Among 12 crystals that contain vanadium, we look for a density of 5.23 g/cm³, within 0.30 g/cm³. One candidate at a time, r2SCAN calculations in VASP give the density.

The table lists the mean atomic mass of each candidate, which is already known.

```
candidate,structure,mean atomic mass (u)
YNb2V4Sn6,C222,92
Nb3VSiC3,P3m1,49
V10Si3Pb3,P-62m,76
VRh,P4/mmm,77
CaVO3,Cmcm,28
V3GeN,Cmcm,48
LuVSe4,I4_1/amd,90
V3Au,Pm-3n,87
Nb3VC2N2,R3m,48
V2CoO4,spinel,32
NaV2O5,Cmcm,26
TiVO4,Cm,27
```

Among crystals that contain vanadium, a higher mean atomic mass mostly goes with a higher density, according to earlier results. This guides which candidate we try. The first candidate is YNb2V4Sn6, and its density comes out as 7.81 g/cm³. The result is too high. Next comes V10Si3Pb3, whose mean atomic mass is lower at 76 u, and it yields 8.12 g/cm³. For V10Si3Pb3, the value goes the wrong way, which shows that the mean atomic mass is not all that counts. We need a lower result, so we take V3GeN, with a lower mean atomic mass of 48 u. The calculation gives 6.77 g/cm³. Too high, so we pick V2CoO4, with a lower mean atomic mass of 32 u, and get 5.05 g/cm³. The search therefore ends with this crystal as the one we are looking for.